**Tuning W2TeSe3 (Imm2) to a chosen band gap by varying the biaxial strain in the (010) plane**

We want to find the biaxial strain in the (010) plane that brings the band gap of W2TeSe3 (Imm2) to 0.831 eV, give or take 0.030 eV, using PBE in SIESTA. Structural relaxation was done in a separate step with PBE+D3(BJ), ahead of these calculations. Runs can be done at -3.6, -2.4, -1.2 and 0 %, but not at any setting in between or beyond.

Our starting point is -3.6 %, which gives 0.336 eV. The value from the first run, taken at one end of the settings, is too low. Settings on one side are all that is left to try. Next comes -1.2 %, giving 0.772 eV. The change helped, just not enough, so we push on to 0 %. The result there is 0.846 eV. That is close enough to the target of 0.831 eV, so the search ends after three runs.